This search targets a mean nearest-neighbour distance of 2.240 Å, within 0.002 Å, for BaSnO3 (cubic perovskite), varying the share of Ba replaced by Sr. All runs use PBEsol in VASP. Runs can be performed at 0, 25, 75 and 100 %, and at no other setting.

A first calculation at 75 % gives 2.207 Å. Too low so far. The direction cannot be inferred from a single run, so the next run is at 100 %, with a result of 2.200 Å.

Moving in the opposite direction, the next run at 25 % gives 2.228 Å, as the previous step led away from the target. The last change moved toward the target but fell short, so the next run is at 0 %, further in the same direction. It gives 2.239 Å. This meets the target within the tolerance. In total, four runs were needed.